# Thickness of a film with (001) faces as a route to a target net spin moment per atom in Fe (bcc)

Calculations with r2SCAN in VASP 6.6.1 serve to find the thickness of a film with (001) faces that brings the net spin moment per atom of Fe (bcc) to 2.853 μB, to within 0.002 μB. All structures were first relaxed with PBE and then used for these calculations. Calculations are available only at 5.7, 7.1, 8.5 and 9.9 Å, so the answer must be chosen from these settings.

The search begins at 5.7 Å with a value of 2.954 μB. A value above the target at the extreme first setting leaves only the settings on one side. Of these, 7.1 Å comes next and yields 2.859 μB. Still short of the target, the search continues in the same direction at 9.9 Å, which yields 2.789 μB. The runs at 7.1 Å and 9.9 Å fall on either side of the target. A run at 8.5 Å, lying between the two, gives 2.853 μB. This meets the target of 2.853 μB within the tolerance, and no further runs are needed.